The question here is which of 10 crystals that contain silicon has a mean nearest-neighbour distance of 2.6637 Å, within 0.0300 Å, with the mean nearest-neighbour distance calculated for one candidate at a time at the rev-vdW-DF2 level in CP2K. For all candidates the mean atomic mass is available in advance, as the following table shows.

| candidate | structure | mean atomic mass (u) |
|---|---|---|
| Si2GeC | Pm | 35.20 |
| HfTa2Si2Ge4 | P2 | 98.56 |
| SiGe | wurtzite | 50.36 |
| Si2Ge3SnN8 | Pm | 36.06 |
| TaNbWSi6 | Fmm2 | 69.58 |
| SiSnTe | P4/nmm | 91.46 |
| TaSiC2 | R3m | 58.26 |
| ZrSiC2 | P3m1 | 35.83 |
| Zr2SiGeO8 | I-4 | 34.26 |
| Si2GeN4 | R3m | 26.40 |

The choice of candidates was guided by earlier results for crystals that contain silicon, in which a higher mean atomic mass is mostly accompanied by a larger mean nearest-neighbour distance.

ZrSiC2 is taken as the first candidate and yields 1.9992 Å.

Since the target is undershot, the next candidate is TaNbWSi6, whose mean atomic mass is higher at 69.58 u, and it returns 2.6643 Å.

As this result meets the target within the tolerance, this crystal is the one being looked for, and the search was complete after two runs.